**Selecting a crystal with a target band gap from crystals that contain nitrogen**

Among 10 crystals that contain nitrogen, the search is for a crystal with a band gap of 2.000 eV, within 0.080 eV, and the candidates are taken one by one and calculated with PBEsol using VASP.

As a starting point, the table below collects the mean nearest-neighbour distance of each candidate, as obtained in earlier calculations.

```
candidate,mean nearest-neighbour distance (Å)
Nb4CN3 (P-6m2),2.216
TiNF (half-Heusler),2.111
Ta3WN4 (Imm2),2.200
Sc9Al2InN12 (C2/m),2.172
AlInB3N5 (Cm),1.664
LiPN2 (I-42d),1.753
YAlInN3 (P2_1),1.997
YScN2 (P4/mmm),2.337
Ta3CN2 (P-6m2),2.226
Y2GaInN4 (Pm),2.079
```

Earlier results for crystals that contain nitrogen show that those with a larger mean nearest-neighbour distance mostly have a smaller band gap, and this trend guides the choice of candidates.

For the first candidate, Ta3CN2, the result is 0.000 eV. The result lies below the target, so the next candidate should have a smaller mean nearest-neighbour distance. This is YAlInN3, whose mean nearest-neighbour distance is 1.997 Å, and it yields 2.000 eV. The search therefore ends with this crystal, which matches the target of 2.000 eV after two runs.